The question is this. Which of 8 films that contain yttrium has a band gap of 2.4 eV, within 0.2 eV? The band gap is calculated for one candidate at a time, with PBEsol in Quantum ESPRESSO. Earlier calculations give the mean nearest-neighbour distance for every candidate. The following table lists them.

\begin{tabular}{lrrr}
\hline
candidate & crystal structure & film & mean nearest-neighbour distance (Å) \\
\hline
YTeF(100) & P4/nmm & 12.2 Å & 2.521 \\
YTaO4(010) & P2/c & 5.4 Å & 1.942 \\
YScO3(010) & P2\_1/m & 7.5 Å & 2.054 \\
LaYO3(11-20) & P-3m1 & 5.7 Å & 2.225 \\
Y2Si2O7(010) & P2\_1/c & 10.8 Å & 1.734 \\
Y2In(10-10) & P6\_3/mmc & 18.5 Å & 3.118 \\
Y2ScAlO6(11-20) & – & 8 Å, O at the surface & 1.965 \\
YInN2(110) & P4/mmm & 9.5 Å & 2.311 \\
\hline
\end{tabular}

Earlier results suggest a rule that holds for films that contain yttrium. Where the mean nearest-neighbour distance is larger, the band gap is mostly smaller. We follow this rule in choosing candidates.

We begin with YInN2(110). The result is 0.0 eV. Too low. We move to a smaller mean nearest-neighbour distance and select Y2Si2O7(010), with 1.734 Å. There the value is 4.2 eV. A straight line through the last two results puts the target at a mean nearest-neighbour distance of about 1.981 Å. Of the remaining candidates, Y2ScAlO6(11-20) comes nearest, at 1.965 Å. It gives 3.7 eV. The result lies above the target. We therefore turn to a crystal with a larger mean nearest-neighbour distance: LaYO3(11-20), at 2.225 Å. Its value is 2.4 eV. This is the crystal we were looking for.